**Finding the thickness of a film with (110) faces at which TlBr (rock salt) reaches a target electron affinity**

We want the thickness of a film with (110) faces at which TlBr (rock salt) has an electron affinity of 2.30 eV. A tolerance of 0.03 eV is allowed. The runs use PW91 in Quantum ESPRESSO. The atomic positions and cells were first relaxed with PBEsol. Runs are possible only at 4.6, 9.3, 13.9 and 18.6 Å.

The search begins at 18.6 Å, where the value is 2.99 eV. The first run used the setting at one end of the range, and its value came out too high. Only settings on one side remain, so 13.9 Å is next. It gives 2.88 eV. The last step went the right way, but not far enough. So we go further, to 9.3 Å. This gives 2.69 eV. That moved toward the target but did not reach it. We continue to 4.6 Å, which gives 2.31 eV. The tolerance is met, and no further run is needed.